Among 12 films with (11-20) faces that contain oxygen, the search looks for one whose electron affinity comes to 2.57 eV, give or take 0.06 eV, calculating candidates one by one with LDA in SIESTA. Before these calculations, the crystal structures had been relaxed with a different method, PBEsol.

For every candidate, the band gap is known from previous calculations, as the following table shows.

```
candidate         crystal structure    film  band gap (eV)
MgAlGaO4(11-20)                 R3m   7.9 Å            2.5
Al2O3(11-20)                    R-3   7.2 Å            3.4
MgZn2CdO4(11-20)               P3m1   5.0 Å            1.4
MgZnCd2O4(11-20)               P3m1   6.8 Å            1.0
LiNbO3(11-20)                   R3c   5.1 Å            3.5
ScZnGaO4(11-20)                 R3m   8.2 Å            2.6
ScGaO3(11-20)                   R3c  10.3 Å            3.1
YAlO3(11-20)                   R-3c   5.3 Å            4.1
MgGeO3(11-20)                   R-3   5.0 Å            2.6
LiTaO3(11-20)                   R3c   7.7 Å            3.0
TaNbAg2O6(11-20)                R-3  10.9 Å            1.7
ZrZnO3(11-20)                   R3c  10.6 Å            3.2
```

Earlier results for films with (11-20) faces that contain oxygen offer a useful guide: among them, a larger band gap mostly goes with a smaller electron affinity. That pattern shapes the choice of which candidate to try. For MgZnCd2O4(11-20), the first crystal tried, the result is 4.75 eV. The value lies above the target. A larger band gap is needed, and YAlO3(11-20), with 4.1 eV, gives 2.55 eV. That falls inside the tolerance, so this is the crystal the search set out to find.